The search covered 13 crystals that contain selenium, and the aim was an elastic constant C44 of 23.65 GPa, within 0.70 GPa. The elastic constant C44 was obtained for each candidate in turn with PW91 in SIESTA 5.4.2. Earlier calculations had already given the volume per atom for every candidate. These values are collected below.

```
candidate           volume per atom (Å³)
ZnSe (wurtzite)                    23.38
HgCdSe2 (P3m1)                     29.55
MgSe (rock salt)                   21.24
Mg3TeSeS (P3m1)                    28.43
PbSe (rock salt)                   30.48
Cd2SeS (P4/mmm)                    22.39
Mg2SeS (R3m)                       25.45
CaGa2Se4 (I-4)                     27.22
ZnCd2Se3 (I-4m2)                   27.76
SnSe (rock salt)                   28.47
Cd2SeS (R3m)                       27.91
CdSe (zinc blende)                 29.24
Cd2SeS (P3m1)                      27.37
```

In choosing among the candidates, use was made of earlier results for crystals that contain selenium: those with a larger volume per atom had mostly shown a lower elastic constant C44.

A first calculation, for Cd2SeS (P4/mmm), gave an elastic constant C44 of 29.50 GPa. This was too high, so a crystal with a larger volume per atom was taken next: ZnSe, whose volume per atom was 23.38 Å³. It gave 23.98 GPa. This crystal matched the target, and the search was complete after two runs.